The goal is a longitudinal speed of sound of 7.926 km/s, to within 0.090 km/s, among 10 crystals that contain niobium. Candidates are calculated one after another with PET-OMat-S in UPET. Table: mean nearest-neighbour distance of each candidate, from earlier calculations.

| candidate | mean nearest-neighbour distance (Å) |
|---|---|
| HfNb (P2_1/m) | 2.87 |
| NbWSi2Ge2 (Amm2) | 2.70 |
| HfNb3Mo2C3 (P3m1) | 2.18 |
| Nb4CrCN4 (R3m) | 2.17 |
| HfTaNbC3 (I4mm) | 2.25 |
| NbVW2Si5 (Cm) | 2.64 |
| TiNbMo2 (C2/m) | 2.72 |
| YNbC2 (R-3m) | 2.33 |
| TiNbO4 (I4_1md) | 2.00 |
| Nb4BP2N (P-6m2) | 2.34 |

The mean nearest-neighbour distance serves as a guide here, since earlier results for crystals that contain niobium show that a larger mean nearest-neighbour distance mostly comes with a lower longitudinal speed of sound.

1. TiNbMo2 comes first and gives 5.391 km/s.
2. The result is below the target. We move to a smaller mean nearest-neighbour distance and take Nb4CrCN4 (2.17 Å), which gives 7.224 km/s.
3. Too low, so next comes a crystal with a smaller mean nearest-neighbour distance: TiNbO4, at 2.00 Å. It gives 7.887 km/s.

This crystal is the one sought, and the search ends here.